**Finding the biaxial strain in the (11-20) plane that gives InTlP2 (R3m) a chosen strain normal to the plane**

For InTlP2 (R3m), which biaxial strain in the (11-20) plane gives a strain normal to the plane of 1.20 %, within 0.20 %? We answer this with calculations in MACE 0.3.16, using MACE-MPA-0+D3(BJ). Only the settings -2, -1, +1 and +2 % are available for calculation.

The first run, at -2 %, gives 2.25 %.
The value so far is too high. Since a crystal that is stretched in a plane usually gets thinner across it, the next setting to try is -1 %, which gives 1.09 %.
That meets the target: at -1 % the result is 1.09 %, found after two runs.